# A target density in crystals that contain sulfur

Which of these 14 crystals that contain sulfur has a density of 7.0 g/cm³, within 0.2 g/cm³? We'll check them one by one, using r2SCAN in VASP.

For each candidate we already know the mean atomic mass. Here it is:

\begin{tabular}{lrr}
\hline
candidate & structure & mean atomic mass (u) \\
\hline
CdPbS2 & P3m1 & 96 \\
Hg5Te2Se2S & Imm2 & 145 \\
MgCu2SnS4 & I-4 & 50 \\
MgZn2Se2S & Imm2 & 58 \\
ZnIn2S4 & Ama2 & 60 \\
SrGeTeS6 & P312 & 53 \\
Cd8Se5S3 & R3m & 87 \\
Pb5Se4S & Immm & 138 \\
BiS2 & C2/m & 91 \\
Ag3SCl2 & Immm & 71 \\
Ga4SeC2S & I-4 & 52 \\
Mg2ZnCd3S6 & P2/m & 54 \\
Cd2Hg2Te2SeS & Pmm2 & 124 \\
ScMnS2 & P4/mmm & 41 \\
\hline
\end{tabular}

We look at earlier results for crystals that contain sulfur. Those with a higher mean atomic mass mostly show a higher density. So we choose with that in mind.

Let's begin with Pb5Se4S. We get 7.9 g/cm³. The value is too high, so we move to a lower mean atomic mass. We take CdPbS2 (96 u) and get 5.3 g/cm³. Linear estimate: a mean atomic mass of about 123 u. Closest remaining: Cd2Hg2Te2SeS, at 124 u. Value: 6.6 g/cm³. That was three runs in total. Put the results next to the search rule and we get a window for the mean atomic mass, from 124 u to 138 u. None of the untried crystals fits in that window. The nearest value we saw was for Cd2Hg2Te2SeS: 6.6 g/cm³.